For CoNiCu2 (P3m1), we look for the biaxial strain in the (0001) plane that gives a Fermi velocity of 3.294 ×10⁵ m/s (within 0.009 ×10⁵ m/s). Calculations with LDA in Quantum ESPRESSO will tell us. Keep in mind where the structures come from. They were relaxed earlier with PBE. We can only run the calculation at a fixed set of settings. These are -3, -2, -1 and 0 %.

Our starting point is -1 %. There the value is 3.164 ×10⁵ m/s. That is too low. One run does not tell us which way to go. So we make a second run, at -3 %. It gives 3.292 ×10⁵ m/s. That is within the tolerance, so the search ends.